# Adjusting biaxial strain in the (110) plane to reach a target strain normal to the plane for AlRu (CsCl type)

Goal: a strain normal to the plane of -0.546 % for AlRu (CsCl type), within 0.100 %, by adjusting the biaxial strain in the (110) plane. All runs use HSE06 in the unnamed code. Only the following settings can be used for a run: -1.6, -0.8, +0.8 and +1.6 %.

At -1.6 %, the first calculation yields 1.158 %.

The value so far is too high. Since a crystal that is stretched in a plane usually gets thinner across it, I moved to +0.8 %, which gave -0.538 %. With that, the target is met and no further runs are needed.